We want the mean nearest-neighbour distance of MgGe2SnO4 (P4mm) to be 2.0847 Å, within 0.0010 Å. The question is which pressure gives this. Calculations with rVV10 in VASP answer it. The allowed settings are 0, 1.5, 3 and 6 GPa. We cannot run a calculation at any other setting.

We start at 0 GPa. The result is 2.0913 Å.

The value so far is too high. We know that pressure usually brings the atoms closer together. So the next setting is 1.5 GPa, on the side this points to. It gives 2.0854 Å.

The result lies within the tolerance. We are done after two runs.